For Hf2Ti2VN5 (R-3m), the strain along [11-20] under uniaxial stress is adjusted until the volume per atom comes to 10.127 Å³, within 0.010 Å³. The volume per atom is calculated with PBE in VASP 6.6.1. Runs are available only at -4.5, -3, -1.5 and 0 %.

Run one is at 0 % and gives 10.279 Å³. So far the result is too high. Because stretching a crystal usually gives it more volume, the search moved to -1.5 %. That run gave 10.202 Å³.

A straight line through the last two results meets the target near -3.0 %. The run at -3 % gives 10.125 Å³. This value lies close enough to the target of 10.127 Å³. The search is complete.